The aim is to find, among 13 crystals of space group R3m, a crystal with a mean nearest-neighbour distance of 2.096 Å, allowing 0.030 Å. Calculations with r2SCAN+SOC in the unnamed code are done for one candidate after another. Each candidate's mean atomic mass, known beforehand, appears in the table below.

```
candidate,mean atomic mass (u)
In4SbAsP2,89.74
HgZnTe2,130.29
ZrTaCN,74.55
ZrTiCN,41.28
ZrHfCN,73.93
ZnAlSbSe,73.27
MoSiC2,37.01
ZnAlSeN,46.34
Cd2TeSe,107.85
Ti7TaC4,47.01
MgZnIN,57.65
AlBN2,16.45
Sn4TeSeS6,72.81
```

Earlier results for crystals of space group R3m show that those with a higher mean atomic mass mostly have a larger mean nearest-neighbour distance. This trend guides the choice among the candidates.

1. Starting with ZrHfCN, we obtain a mean nearest-neighbour distance of 2.295 Å.
2. As the value is too high, the next candidate should have a lower mean atomic mass. For MgZnIN, with 57.65 u, the calculation gives 2.393 Å.
3. Against the guiding tendency, MgZnIN ends up further from the target, a reminder that the mean atomic mass is not all that counts. We carry on. Being above the target, this result leads us to MoSiC2, which has a lower mean atomic mass of 37.01 u. The calculation returns 1.929 Å.
4. The last two results, joined by a straight line, point to a mean atomic mass of about 44.44 u. We take ZnAlSeN, whose mean atomic mass of 46.34 u is closest, and obtain 2.087 Å.

This crystal is therefore the one being looked for, and the search stops.